This example searches 11 crystals of space group Fmm2 for a volume per atom of 21.71 Å³, within 0.70 Å³. Using MACE with MACE-MPA-0+D3(BJ), we calculate the candidates one by one. For each candidate we already know the mean atomic mass, as the following table shows.

\begin{tabular}{lr}
\hline
candidate & mean atomic mass (u) \\
\hline
Zn2Cd2TeSe3 & 90.0 \\
Zn2Cd2Te3Se & 102.2 \\
Cu2WSe2S2 & 76.1 \\
Ba3Ti2O7 & 51.6 \\
BaZrHfSnO6 & 62.2 \\
Cs2Pt3Se2S2 & 119.2 \\
AlB7As8 & 43.9 \\
Ba2CaTi4PbO12 & 45.3 \\
ZrHf2TiBr4N4 & 72.6 \\
AlGaIn2Sb4 & 101.7 \\
Sc7AlN8 & 28.4 \\
\hline
\end{tabular}

For crystals of space group Fmm2, a higher mean atomic mass has mostly gone together with a larger volume per atom in earlier results. We use this to decide which candidate to try.

1. For the first candidate, BaZrHfSnO6, the volume per atom is 14.84 Å³.
2. That is too low, so the next candidate should have a higher mean atomic mass: Zn2Cd2TeSe3, at 90.0 u. It gives 27.07 Å³.
3. A straight line through the last two results puts the target at a mean atomic mass of about 77.8 u. Of the remaining candidates, Cu2WSe2S2 comes nearest, with 76.1 u, and gives 22.08 Å³.

That is close enough to 21.71 Å³, and the search ends with this crystal.